### Selecting from crystals that contain hafnium by density

A density of 8.3 g/cm³, within 0.3 g/cm³, is sought among 9 crystals that contain hafnium, calculating the candidates one by one with PET-MAD-S 1.6 in UPET 0.3.1. The table gives the known mean atomic mass of each candidate.

```
candidate          mean atomic mass (u)
HfPb3F10 (Pmmm)                      71
HfTiIr4 (F-43m)                     166
Zr4HfV2N7 (Cm)                       53
HfTa2N3 (P-3m1)                      97
HfTi2CN2 (I4/mmm)                    52
HfWN2 (Ama2)                         98
HfSiO4 (Cmmm)                        45
ZrHf3C4 (R-3m)                       84
HfTiS4 (Cmmm)                        59
```

Since earlier results for crystals that contain hafnium mostly pair a higher mean atomic mass with a higher density, the search is steered accordingly.

The first candidate is HfTiS4, with a density of 4.7 g/cm³. The result is too low, which points to a higher mean atomic mass. The next candidate is therefore HfTa2N3, with a mean atomic mass of 97 u, and it gives 14.7 g/cm³. The last two results, joined by a straight line, point to a mean atomic mass of about 73 u. Of the remaining crystals, HfPb3F10, with 71 u, is closest and gives 8.4 g/cm³. This crystal matches the target, and the search ends here.